### Target electronic permittivity: candidates among crystals that contain oxygen

We search 14 crystals that contain oxygen for an electronic permittivity of 6.65, allowing 0.10. The electronic permittivity of each candidate is computed separately with PBEsol in VASP 6.6.1. Earlier calculations already provide the minimum direct gap for every candidate, listed here.

```
candidate  structure  minimum direct gap (eV)
WPbO4         I4_1/a                     3.19
HfSnO4          Pmma                     3.03
LuYScAlO6         R3                     4.46
Ga2O3            R-3                     2.89
NaBO2          I-42d                     6.33
ScGaO3           R3m                     2.06
HfTi3O8         Amm2                     3.00
YAgO2       P6_3/mmc                     2.85
MgAl4PbO8      F-43m                     2.87
La2LuScO6      P-6m2                     3.34
AlPO4         P3_121                     5.74
MoTeO6          P4mm                     1.35
NbInO4         P-4m2                     2.33
BaO2            Cmcm                     2.71
```

Among crystals that contain oxygen, a larger minimum direct gap has mostly gone with a lower electronic permittivity in earlier results, and the search uses this as a guide.

The first candidate is HfTi3O8, and its electronic permittivity comes out as 6.00. Since the value is below the target, we turn to NbInO4, with a smaller minimum direct gap of 2.33 eV. It returns 6.60. The result is close enough to 6.65, and this crystal completes the search.